Finding the strain along [110] under uniaxial stress that gives AlInP2 (P-4m2) a wanted uniaxial stress

Using PBEsol in VASP, the uniaxial stress of AlInP2 (P-4m2) is calculated at several values of the strain along [110] under uniaxial stress until it comes to 0.6 GPa, within 0.1 GPa. Possible runs are restricted to the settings -1.6, -0.8, +0.8 and +1.6 %.

Starting at −0.8 %, the value comes out as −0.5 GPa. Current value: too low. Because more stretching needs more tensile stress, the search moves toward +1.6 %. Result: 1.2 GPa.

Drawing a straight line through the last two points puts the target near +0.75 %. We run at +0.8 %, the closest setting, and get 0.6 GPa. With this, the target 0.6 GPa is met within the tolerance. The search is complete.